The biaxial strain in the (0001) plane is varied until the volume per atom of In2AsN (R3m) comes to 22.58 Å³, within 0.03 Å³. The runs use MACE-MPA-0 in MACE. Only -0.8, 0, +0.8 and +1.6 % are possible as settings for the runs.

Starting at 0 %, the calculation gives 22.34 Å³. The current result is too low, and stretching a crystal usually gives it more volume. The search therefore continues with +1.6 %, which gives 22.80 Å³. A straight line through the last two runs reaches the target at about +0.83 %. The nearest available setting is +0.8 %, which gives 22.57 Å³. This result is close enough to the target, so no further run is needed.